Among 16 crystals of space group I4/m, which one reaches a volume per atom of 19.830 Å³ within 0.300 Å³? The volume per atom is calculated for a single candidate at a time, using LDA in SIESTA.

Each candidate comes with a known mean atomic mass, as listed below.

```
candidate  mean atomic mass (u)
Sr2TiSnO6                 43.78
Ag4Ru                    106.51
Sr2HfSnO6                 56.84
TaSn2SbO6                 63.61
ScCd4                     98.92
Mg5TeSe4                  56.50
Ba2TaBiO6                 76.06
ZrSnPb2O6                 72.03
Ca2TaBiO6                 56.61
ScAg4                     95.29
Zr4HfN5                   61.34
CoAg4                     98.08
NiAg4                     98.03
Sr2ZrSnO6                 48.12
Ti5Te4                    83.30
Ag4Rh                    106.88
```

Previous results for crystals of space group I4/m point to a simple trend, in which those with a higher mean atomic mass mostly also have a larger volume per atom. The choice of candidates follows this trend.

We start with Sr2ZrSnO6, which gives 13.192 Å³. Too low, so we move to a higher mean atomic mass and try ScCd4 (98.92 u). Its result is 19.630 Å³. Its value matches the target of 19.830 Å³ within the tolerance, so this is the crystal the search was meant to find.